### Which biaxial strain in the (0001) plane brings GaSe (P6_3/mmc) to the desired minimum direct gap

I looked for the biaxial strain in the (0001) plane at which GaSe (P6_3/mmc) has a minimum direct gap of 1.21 eV, allowing 0.03 eV either way, using HSE06@PBE in GPAW. The structures were not relaxed in these calculations but had been relaxed with PBE+D3(BJ) before. As it stands, we can compute results at 0, +0.8, +1.6 and +2.4 % and at no other settings.

A first run at 0 % gave a value of 1.60 eV.

With the extreme setting of the first run giving too high a result, every remaining candidate lay on a single side of it. Of these, +1.6 % was tried next, and the calculation returned 1.19 eV.

As this is within the tolerance, no further runs were needed. The search took two runs in total.